Finding a crystal with a specified density of states near the Fermi level among crystals that contain tungsten

Among 10 crystals that contain tungsten, we seek one with a density of states near the Fermi level of 1.3 states/eV per atom within 0.1 states/eV per atom. The calculations use r2SCAN as implemented in VASP, one candidate at a time. For each candidate, the volume per atom is known from previous calculations. These values are shown below.

| candidate | structure | volume per atom (Å³) |
|---|---|---|
| TaNbW | Amm2 | 17.20 |
| Nb2W3C2N3 | P-6m2 | 10.65 |
| WP | zinc blende | 19.60 |
| PdPtW6 | P4/mmm | 15.42 |
| TaW7 | Cmmm | 16.17 |
| TaNb2Ru2W | P4mm | 16.16 |
| ZrWMo2Si4 | Pmm2 | 15.70 |
| TiCu2W | P4mm | 13.93 |
| PtRhW6 | P4/mmm | 15.54 |
| Rb2WI6 | Fm-3m | 40.90 |

Earlier results for crystals that contain tungsten show that a larger volume per atom mostly goes with a higher density of states near the Fermi level. This trend guides the choice of candidates.

Our first candidate, PdPtW6, yields 0.7 states/eV per atom.

Since the value is below the target, we try WP, with a larger volume per atom of 19.60 Å³. This gives 1.3 states/eV per atom.

This lies within the tolerance, so this crystal is the one looked for.